## Identification of a crystal with a prescribed mean nearest-neighbour distance among crystals of space group Pm-3m that contain oxygen

Calculations with optB86b-vdW in VASP 6.6.1 are used to find, among 11 crystals of space group Pm-3m that contain oxygen, a crystal whose mean nearest-neighbour distance equals 2.431 Å to within 0.010 Å. Only one candidate is calculated at a time.

The mean atomic mass of each candidate is already known and is listed in the following table.

```
candidate  mean atomic mass (u)
SnPb3O                    151.3
Sr3SnO                     79.5
Y3ScO                      65.5
Cd3HgO4                    75.2
SrCd3O4                    61.1
Ca3SnO                     51.0
Y3GaO                      70.5
CaCd3O4                    55.2
Y3AlO                      61.9
Y3InO                      79.5
Na3ClO                     24.1
```

Among crystals of space group Pm-3m that contain oxygen, earlier results indicate that the mean nearest-neighbour distance is mostly larger where the mean atomic mass is higher. This trend was used in selecting candidates.

The first candidate is CaCd3O4, for which a mean nearest-neighbour distance of 2.374 Å is obtained. With the result below the target, Y3GaO is selected next for its higher mean atomic mass of 70.5 u. This yields 2.527 Å. The straight line through the latest two results reaches the target near a mean atomic mass of 60.9 u. SrCd3O4, whose mean atomic mass of 61.1 u is the closest of the remaining candidates, is calculated next and gives 2.423 Å. This crystal is thus the one sought, and no further candidates were calculated. In total, three runs were made.